Calculations with SevenNet-0+D3(BJ) in SevenNet 0.13.0 are used to find which of 13 crystals of space group Pm reaches a maximum zone-centre phonon frequency without LO shift of 645.70 cm⁻¹, within 30.00 cm⁻¹. We go through the candidates one by one.

We start from values found in earlier calculations. The following table gives the volume per atom for each candidate.

```
candidate	volume per atom (Å³)
GaIn3Se4	28.37
SiGeSn2O8	10.53
Ga3InSe2S2	24.60
GeSn3Se7S	24.45
Ga3In5Se5S3	26.72
Mo4Te3Se5	22.01
GaIn3Se2S2	26.82
InSb3Te5Se	30.21
LaLuSc2O6	12.78
ScBi2SbTe4Se2	30.00
LaLuAl2O6	12.06
MgHg3Se4	28.69
Zr3HfSe6S2	23.60
```

Earlier results for crystals of space group Pm show that those with a larger volume per atom mostly have a lower maximum zone-centre phonon frequency without LO shift. We use this to guide the choice.

1. The search opens with GaIn3Se4, whose maximum zone-centre phonon frequency without LO shift turns out to be 250.76 cm⁻¹.
2. Too low. To bring the value up, we move to a smaller volume per atom. The next candidate is LaLuSc2O6 with 12.78 Å³, and it gives 648.69 cm⁻¹.

We stop at LaLuSc2O6. Its value of 648.69 cm⁻¹ meets the target of 645.70 cm⁻¹, after two runs in total.